Finding the biaxial strain in the (001) plane that gives Li2TeO3 (C2/c) a chosen density

This section looks for the biaxial strain in the (001) plane that gives Li2TeO3 (C2/c) a density of 4.241 g/cm³, allowing a tolerance of 0.009 g/cm³. The calculations were carried out with PBE+D3(BJ) in VASP 6.6.1. It should be said that runs could only be carried out at -3.6, -2.4, -1.2 and 0 %, and no intermediate settings were considered.

The search began with a run at 0 %, giving 4.053 g/cm³.

It is known that stretching a crystal usually lowers its density. As the result up to this point was too low, this pointed towards -2.4 %, which gave 4.182 g/cm³.

A linear estimate from the last two runs puts the target at roughly -3.5 %, so the next run was at -3.6 %, the closest setting available. It gives 4.237 g/cm³.

Since this is within the tolerance, the search stopped at this point, having taken three runs.

The table below lists all of the runs described above, in the order in which they were carried out.

```
strain (%)  density (g/cm³)
0                     4.053
-2.4                  4.182
-3.6                  4.237
```